Search for the pressure at which ScAl3 (Cu3Au type) reaches a given phonon-limited resistivity at 300 K

For ScAl3 (Cu3Au type), the pressure is varied until the phonon-limited resistivity at 300 K comes to 6.4 μΩ cm within 0.1 μΩ cm. Runs use the unnamed code with PBEsol. Runs are possible only at 0, 2.5, 5 and 10 GPa.

The first run, at 2.5 GPa, gives 5.7 μΩ cm. The result lies below the target, and a single run gives no direction. The run at 5 GPa gives 5.3 μΩ cm. Drawing a straight line through the last two runs puts the target at about −1.9 GPa. The run at 0 GPa, nearest to it, gives 6.4 μΩ cm. The result lies within the tolerance of the target, and the search stops after three runs.